Selecting among point defects in crystals that contain aluminium by defect formation energy

To find which of 12 point defects in crystals that contain aluminium reaches a defect formation energy of 3.014 eV within 0.100 eV, the candidates are calculated one after another with GPAW at the PBE level.

For each of the candidates, the maximum shift of a host atom has already been calculated in earlier work, and these values are collected in the table below.

| candidate | crystal structure | defect | max. shift of a host atom (Å) |
|---|---|---|---|
| AlGa5Se6 | – | Se-on-Ga antisite (site 3 of 3), sheet, cell of 36 atoms | 0.67 |
| Al3As2P | Cm | P interstitial, cell of 37 atoms | 1.11 |
| Ga3AlAs4 | Cm | As interstitial, cell of 33 atoms | 1.25 |
| AlInAs2 | P-4m2 | As-on-Al antisite, +2% biaxial strain in the (001) plane, cell of 32 atoms | 0.13 |
| Al2GaAs2P | P3m1 | As-on-Ga antisite, cell of 24 atoms | 0.19 |
| AlGa3P4 | P3m1 | Al-on-Ga antisite (site 3 of 3), cell of 32 atoms | 0.02 |
| AlB2P3 | P3m1 | P-on-B antisite (site 2 of 2), cell of 24 atoms | 0.22 |
| AlGa2As3 | I-4m2 | As vacancy (next to 4 Ga), +1% biaxial strain in the (001) plane, cell of 29 atoms | 0.53 |
| Al6AsP5 | Pmm2 | H interstitial, cell of 25 atoms | 0.93 |
| Al10WMo | P312 | Mo-on-Al antisite (site 2 of 5), cell of 36 atoms | 0.07 |
| AlGa4As5 | Cm | Ga vacancy (site 4 of 4), cell of 29 atoms | 0.26 |
| AlGa5As6 | Cm | Al-on-As antisite (site 2 of 4), cell of 36 atoms | 0.11 |

Since earlier results for point defects in crystals that contain aluminium show that those with a larger maximum shift of a host atom mostly have a higher defect formation energy, the maximum shift of a host atom of each candidate offered a guide to where its defect formation energy would lie. The first candidate is the H interstitial in Al6AsP5, whose defect formation energy comes out as 1.889 eV. The value lies below the target, which points to a candidate whose maximum shift of a host atom is larger. For the As interstitial in Ga3AlAs4, with 1.25 Å, the result is 3.246 eV. A straight line through the last two results puts the target at a maximum shift of a host atom of about 1.20 Å. Of the remaining candidates, the P interstitial in Al3As2P comes nearest with 1.11 Å, and it gives 2.985 eV. As this result meets the target within the tolerance, this crystal is the one being looked for, and the search was complete after three runs.